## Tuning the volume per atom of CuRu (R-3m) through the share of Cu replaced by Ag

We want to find the share of Cu replaced by Ag at which the volume per atom of CuRu (R-3m) reaches 12.60 Å³, within 0.10 Å³. To answer this, we run PET-OMAD-S calculations in UPET 0.3.1. The settings open to us are limited to 0, 25, 50, 75 and 100 %, so only these can be considered.

We start with 100 % and obtain 14.83 Å³. Too high at the first, end-of-range setting. That leaves settings on one side only. The next, 50 %, gives 13.74 Å³.

That step helped, though not enough, so we continue to 25 %. The result there is 13.17 Å³. Since the last step went the right way without going far enough, we take 0 %, further along. It yields 12.62 Å³. This value is close enough to the target, so the search is finished.